**Finding the pressure at which Zr2Ni (I4/mcm) reaches a target lattice parameter c**

The lattice parameter c of Zr2Ni (I4/mcm) should come to 5.146 Å, within 0.005 Å. Calculations in UPET 0.3.1 with PET-OMAD-S show at which pressure this happens. Runs are possible only at 0, 1.5, 3 and 6 GPa.

We start at 1.5 GPa and get 5.115 Å. Because pressure usually shortens the lattice parameters, a value that is too low calls for a step toward 0 GPa. That run yields 5.143 Å. The value falls within the tolerance. No further run is needed.